Which of 10 films with (110) faces has a surface energy of 0.22 J/m², within 0.05 J/m²? To find out, we run SevenNet-0+D3(BJ) calculations in SevenNet, one candidate per run. From earlier calculations we already know the mean nearest-neighbour distance of each candidate:

```
candidate      crystal structure    film  mean nearest-neighbour distance (Å)
Sc2Si2O7(110)               C2/m   5.1 Å                                1.714
GaCuTe2(110)               I-42d   4.2 Å                                2.543
SrO(110)               rock salt   3.6 Å                                2.313
GaAlN2(110)               P4/mmm   6.2 Å                                2.031
Ta2O5(110)                  Cmmm   3.7 Å                                1.898
Al2O3(110)                  C2/m   5.7 Å                                1.791
SiGeO4(110)               C222_1  15.0 Å                                1.651
Sc3Al2N5(110)               C2/m  11.6 Å                                2.013
SiO2(110)                 C222_1  13.0 Å                                1.598
RbI(110)               CsCl type  18.5 Å                                3.781
```

Here is what guides the choice: among films with (110) faces, a larger mean nearest-neighbour distance mostly goes with a lower surface energy, going by earlier results. Our first calculation is for SrO(110), which comes to 1.05 J/m². The value is too high. A crystal with a larger mean nearest-neighbour distance is taken next, GaCuTe2(110) (2.543 Å), and gives 0.45 J/m². That is too high, so a crystal with a larger mean nearest-neighbour distance comes next: RbI(110), with a mean nearest-neighbour distance of 3.781 Å. It gives 0.19 J/m². That matches 0.22 J/m², so the search ends here after three runs.